The aim was to find the pressure at which the mean nearest-neighbour distance of SiGe5 (I-4m2) reached 2.3865 Å, within 0.0020 Å. This was determined by calculations with Tersoff in LAMMPS. Only the settings 0, 1.5, 3 and 4.5 GPa were accessible to the calculations.

A first calculation was carried out at 0 GPa and gave 2.4265 Å. The current value was too high, and because pressure usually brings the atoms closer together, the search turned to the side this implied. At 3 GPa the result was 2.3984 Å.

A linear estimate put the target at approximately 4.3 GPa. The closest setting that could be used was 4.5 GPa, where the result was 2.3859 Å. As this was within the tolerance, the search stopped at that point.